The question is at which biaxial strain in the (001) plane the band gap of AlGaO3 (Cm) reaches 5.96 eV, within 0.03 eV. We answer it with GLLB-SC calculations in GPAW 26.7.0. The crystal structures were relaxed beforehand with PBEsol, a different method from the one used here. The settings we can actually compute are -4.5, -3, -1.5 and 0 %, and no others.

The first run, at 0 %, gives 5.90 eV. The first run used a setting at the end of the range. Its result was too low. Only settings on one side remain. The next run uses −1.5 %. It gives 6.04 eV. The target 5.96 eV falls between the results for −1.5 % and 0 %, which sit next to each other in the list of settings. Both miss the tolerance. The best we can do is 0 %, with 5.90 eV. Interpolating linearly, the target would be hit at about −0.6 %.